We run VASP with PBE at several values of the strain along [0001] under uniaxial stress until the density of CuS (P6_3/mmc) lies within 0.006 g/cm³ of 4.468 g/cm³. Runs are possible only at 0, +1.2, +2.4 and +3.6 %, and the search therefore stays within this set.

We start at 0 % and obtain 4.596 g/cm³. The current value is too high. Since stretching a crystal usually lowers its density, the search moves to +2.4 %, which gives 4.513 g/cm³. The last two runs define a line that meets the target at roughly +3.7 %. We take the nearest setting, +3.6 %, and get 4.471 g/cm³. That meets the tolerance, so no further run is needed.